# Crystals of space group Pnnm: search by maximum zone-centre phonon frequency without LO shift

The goal is to find, among 9 crystals of space group Pnnm, one with a maximum zone-centre phonon frequency without LO shift of 314.1 cm⁻¹ ± 10.0 cm⁻¹. Each candidate is calculated with PBE in VASP 6.6.1.

The bulk modulus of each candidate is known from earlier calculations:

```
candidate  bulk modulus (GPa)
OsP2                   212.07
WMoN2                  366.97
RuP2                   189.34
NiPb2                   47.35
OsAs2                  167.21
RuAs2                  151.06
CaCl2                   22.45
InS                     17.62
RuSb2                  116.78
```

Among crystals of space group Pnnm, a higher bulk modulus has mostly gone with a higher maximum zone-centre phonon frequency without LO shift in earlier results. The search uses this to pick candidates.

Starting with OsP2, we obtain a maximum zone-centre phonon frequency without LO shift of 523.6 cm⁻¹. Since the value is too high, we choose NiPb2, whose bulk modulus is lower at 47.35 GPa. The result is 187.3 cm⁻¹. A straight line through the two latest results suggests a bulk modulus of about 109.46 GPa. The next run is for RuSb2, at 116.78 GPa, and gives 234.5 cm⁻¹. The result is below the target. We move to a higher bulk modulus and try OsAs2 (167.21 GPa), which gives 311.8 cm⁻¹. This is the crystal the search was looking for.